### Antimony-doped crystals and the search for a wanted substitution energy

We look among 17 antimony-doped crystals for one whose substitution energy equals 2.8 eV to within 0.1 eV. Each candidate in turn receives a PET-OMAD-S calculation in UPET.

Earlier calculations give the change in volume per atom of each candidate, as the following table lists.

```
candidate	crystal structure	defect	change in volume (%)
Hg2TeS	R3m	Sb-doped, cell of 28 atoms	-0.640
LaIrGe3	I4mm	Sb-doped, cell of 25 atoms	1.883
Si4GeC5	I-4	Sb-doped, cell of 40 atoms	1.473
Si2GeC	Cm	Sb-doped, cell of 32 atoms	1.983
Re3MoTe4S4	R3m	Sb-doped, cell of 24 atoms	0.335
Co3NiSi8	Pm-3m	Sb-doped, cell of 24 atoms	3.445
Mo3Si5Ge	Fmm2	Sb-doped, cell of 27 atoms	2.658
SiGe3	P6_3mc	Sb-doped, cell of 32 atoms	2.183
Si3Ge4Sn	I2_12_12_1	Sb-doped, cell of 32 atoms	2.300
NbReSi	P-62m	Sb-doped, cell of 27 atoms	3.477
Pb2SeS	R-3m	Sb-doped, +1.5% biaxial strain in the (0001) plane, cell of 28 atoms	-0.873
CoSnO2	R-3m	Sb-doped, cell of 28 atoms	0.396
Ba2Nb5O9	P4/mmm	Sb-doped, cell of 32 atoms	3.515
SiC	P3m1	Sb-doped, cell of 40 atoms	2.301
IrSn2	fluorite	Sb-doped, cell of 24 atoms	0.219
CoNi3Si8	Pmmm	Sb-doped, cell of 24 atoms	4.095
Mg2Si2AsP3	C2	Sb-doped, cell of 64 atoms	0.725
```

Among antimony-doped crystals, a larger change in volume per atom mostly goes with a higher substitution energy, as earlier results show. The search uses this relation to choose its candidates. The first candidate is Sb-doped Ba2Nb5O9, and its substitution energy comes out as 4.6 eV. The value lies above the target. We therefore choose Sb-doped Si4GeC5, with a smaller change in volume per atom of 1.473 %, and obtain 1.9 eV. A straight line through the last two results puts the target at a change in volume per atom of about 2.154 %. Among the remaining candidates, Sb-doped SiGe3 comes nearest (2.183 %), and it gives 0.7 eV. Against the rule of thumb, the result for Sb-doped SiGe3 moves away from the target. The change in volume per atom is thus only part of the picture, and we go on. Since the result falls short of the target, the next candidate has a larger change in volume per atom. We take Sb-doped NbReSi (3.477 %) and find 2.8 eV. With this crystal the search reaches its goal. It takes four runs in all.